Among 13 crystals that contain germanium, the search is for a crystal with a mean nearest-neighbour distance of 1.844 Å, allowing 0.030 Å. Each candidate's mean nearest-neighbour distance is computed in turn with r2SCAN in VASP.

The candidates are listed below together with their mean atomic mass, which is known beforehand.

| candidate | structure | mean atomic mass (u) |
|---|---|---|
| Si5Ge2SnC4 | R3 | 38 |
| HfWSiGeO8 | P-1 | 49 |
| Ti3GeSnC3 | P4/mmm | 46 |
| Ti2NbGe6 | C222 | 69 |
| V2W2Si5Ge3 | Pm | 69 |
| Ge7TeSe6 | C2/m | 79 |
| Ta3Si2Ge4 | C222 | 99 |
| Mo2SiGe | Cmmm | 73 |
| CdGe2SnO7 | C2 | 44 |
| Pd2SiGe | Pmma | 78 |
| Si3GeC2 | Cmc2_1 | 30 |
| Ni2PdPtSiGe3 | Pm | 83 |
| TaW2Si3Ge3 | I4mm | 95 |

For crystals that contain germanium, earlier work suggests a general tendency: where the mean atomic mass is higher, the mean nearest-neighbour distance is mostly larger as well. The search makes use of this.

Beginning with Ta3Si2Ge4, the mean nearest-neighbour distance is found to be 2.602 Å. Since the value is too high, the next candidate should have a lower mean atomic mass. HfWSiGeO8, with 49 u, gives 1.846 Å. This crystal fulfils the requirement, and no further candidates need to be examined.